Matching a required volume per atom within crystals of space group I4/mmm

Which of 14 crystals of space group I4/mmm has a volume per atom of 19.20 Å³, within 0.50 Å³? Volume per atom is calculated for one candidate at a time with MACE-MPA-0 in MACE 0.3.16.

The candidates and their known mean atomic mass:

\begin{tabular}{lr}
\hline
candidate & mean atomic mass (u) \\
\hline
CaRu2Ge2 & 77 \\
Sr2Zr2Ni3O8 & 44 \\
La4Ni3O8 & 57 \\
ZrAgGe & 91 \\
V2WC3 & 54 \\
Co3Cu & 60 \\
Sc2BC2 & 25 \\
Ba3Sc2O6 & 54 \\
GeSn3Se4 & 93 \\
CeNi2As2 & 81 \\
Ti2Cd & 69 \\
CaSi2 & 32 \\
Au8Pt & 197 \\
Cd4Bi2O & 126 \\
\hline
\end{tabular}

Among crystals of space group I4/mmm, a higher mean atomic mass has mostly gone with a larger volume per atom in earlier results, and the search uses this.

Candidate 1: Co3Cu, result 11.20 Å³. The value is too low. Cd4Bi2O, whose mean atomic mass is higher at 126 u, is calculated next and gives 24.15 Å³. Linear estimate from the last two results: mean atomic mass ≈ 101 u. Nearest remaining candidate: GeSn3Se4 (93 u), result 26.41 Å³. The result for GeSn3Se4 moved away from the target, contrary to the rule of thumb. Mean atomic mass is therefore not the only factor. Since the value is above the target, CaRu2Ge2 is chosen for its lower mean atomic mass (77 u). Result: 18.89 Å³. This crystal is the one that was looked for.